Calculations with MACE-MPA-0 in MACE are used, one candidate at a time, to find which of 10 crystals of space group Pmmm has a Debye temperature of 311 K to within 10 K. The mean atomic mass is already known for every candidate and is listed below.

| candidate | mean atomic mass (u) |
|---|---|
| Ge2Pb2Te3Se | 127.7 |
| Hf2AlPt | 144.8 |
| Ni5Cu4Pd3Sn4 | 83.9 |
| MnCu3 | 61.4 |
| Ti2AlCu | 46.6 |
| CaMgSnPBr3 | 64.8 |
| MnFeCo5Pt | 75.1 |
| MnFeNiCu | 58.3 |
| HfTi2CrN4 | 47.8 |
| ZrHfTiGeO8 | 43.2 |

The choice of the next candidate draws on earlier results for crystals of space group Pmmm: there, a higher mean atomic mass mostly accompanies a lower Debye temperature.

With Ge2Pb2Te3Se as the first candidate, the result is 198 K.

Next comes Ni5Cu4Pd3Sn4, chosen for its lower mean atomic mass of 83.9 u because the last result was too low, and it yields 317 K.

Since the result is close enough to the target of 311 K, this is the crystal sought, found after two runs.